Find the strain along [110] under uniaxial stress that brings the mean nearest-neighbour distance of SrLiGaP2 (I-4m2) to 2.5945 Å within 0.0007 Å. Calculations use PBEsol in VASP 6.6.1. The runs are restricted to -2, -1, 0, +1 and +2 %, and no other settings are available.

We start at 0 % and obtain 2.6016 Å. So far the result is too high, and stretching a crystal usually moves its atoms apart. This points to -1 %, where we obtain 2.5947 Å. This falls within the tolerance, which ends the search.